The question is at which pressure the volume per atom of MgSnN2 (R3m) reaches 13.63 Å³, within 0.05 Å³. I answered it with PBE calculations in VASP 6.6.1. Runs are restricted to the following settings: 0, 2.5, 5, 7.5 and 10 GPa.

I started at 0 GPa, which gives 14.47 Å³. So far the value is too high. The next setting follows from the fact that pressure lowers the volume per atom, which points to 5 GPa. Its result is 13.90 Å³. A linear estimate from the last two points puts the target near 7.4 GPa. The closest setting that can be run is 7.5 GPa, and it gives 13.65 Å³. This is close enough to 13.63 Å³, and the search ends after three runs.